For Si2GeSn (R3m), I searched for the thickness of a hydrogen-capped film with (11-20) faces that gives an electron affinity of 3.54 eV, within 0.03 eV. The runs used PBEsol in the unnamed plane-wave code. The runs are limited to 4.1, 6.1, 8.1 and 10.2 Å.

I started at 6.1 Å. That gives 3.39 eV.

This is too low. I needed a second point to see the direction. At 4.1 Å I get 3.06 eV.

The result moved away from the target. The next run, at 10.2 Å on the other side, gives 3.61 eV.

Since the target falls between 6.1 Å and 10.2 Å, I tried 8.1 Å. That gives 3.53 eV.

That is within the tolerance, so the search stops here.